Candidates: 17 films with (001) faces. Target ionisation energy: 7.94 eV, within 0.20 eV. Method: HSE06@PBE in GPAW, one candidate at a time. All crystal structures come from an earlier relaxation with PBE. Earlier calculations supply the band gap for each candidate. The table below gives them.

| candidate | crystal structure | film | band gap (eV) |
|---|---|---|---|
| TaAlO4(001) | P2/c | 9.9 Å | 4.825 |
| ZrSiO4(001) | I4_1/a | 10.6 Å | 6.053 |
| Bi2Se3(001) | Pnma | 11.4 Å | 1.850 |
| Na2SO4(001) | Fddd | 6.2 Å | 6.326 |
| Na3HF2(001) | C2/m | 12.7 Å | 4.731 |
| CaO(001) | rock salt | 14.5 Å | 4.324 |
| HfSiO4(001) | I4_1/a | 10.5 Å | 6.547 |
| Al4GeO8(001) | C2/m | 22.8 Å | 3.693 |
| BaAg2SnSe4(001) | I222 | 8.6 Å | 1.834 |
| KNa2AuO2(001) | Pnnm | 4.0 Å | 2.635 |
| BaSiN2(001) | Cmce | 11.5 Å | 2.951 |
| CaMgS2(001) | – | 10 Å, Ca at the surface | 3.901 |
| BiSeCl(001) | Pnma | 15.6 Å | 2.325 |
| Mg2ZnO3(001) | Immm | 13.6 Å | 3.067 |
| Hf2Ge3O10(001) | – | 7 Å, Hf at the surface | 3.016 |
| CsGaS2(001) | C2/c | 11.0 Å | 3.676 |
| YN(001) | rock salt | 12.3 Å | 1.346 |

Earlier results cover films with (001) faces. In these, the ionisation energy is mostly higher where the band gap is larger. The search uses this as a guide. The opening candidate, Mg2ZnO3(001), yields 5.79 eV. Too low. TaAlO4(001), with a larger band gap of 4.825 eV, comes next. It yields 8.01 eV. This is the crystal sought. The search ends.